Here we search 12 crystals that contain potassium for one with a formation energy of -0.51 eV/atom, accepting a deviation of 0.10 eV/atom. The calculations, made one candidate at a time, use PBE in CP2K. To guide the search we use the mean atomic mass, which is known for each candidate and shown in the following table.

```
candidate	structure	mean atomic mass (u)
KInBr2	P-3m1	78
K2TaNbO6	P4/mmm	45
KLaTi2O6	P4/mmm	37
KAgO	R3m	54
KScZr2O6	I-42m	36
KLaZrHfO6	I-4	54
K5Ca2Bi3	I4/mmm	90
KNaLa2Ti4O12	Imm2	36
KHf2FeO6	Amm2	55
KCrS2	C2/c	39
RbKCl2	P4/mmm	49
KNaBi2O6	R3	58
```

Earlier results for crystals that contain potassium show that those with a higher mean atomic mass mostly have a higher formation energy. We use this trend to guide our choice.

1. To begin with, we calculate KLaZrHfO6 and find a formation energy of -3.23 eV/atom.
2. The result lies below the target. We therefore turn to K5Ca2Bi3, which has a higher mean atomic mass of 90 u, and obtain -0.53 eV/atom.

Its value matches the target of -0.51 eV/atom within the tolerance, so this crystal is the one we sought.